At which thickness of a film with (0001) faces does the density of states near the Fermi level of Co (hcp) reach 0.69 states/eV per atom, within 0.01 states/eV per atom? Runs with r2SCAN in the unnamed plane-wave code answer this. Only the settings 6, 9.9, 13.9 and 17.9 Å are available for calculation, and no values in between can be run.

Starting at 13.9 Å, the result is 0.72 states/eV per atom. Too high, but the direction is not yet clear from a single run. A second run at 6 Å gives 1.00 states/eV per atom. The result moved off, so 17.9 Å is tried on the other side, giving 0.69 states/eV per atom. This is within the tolerance. The search is complete after three runs.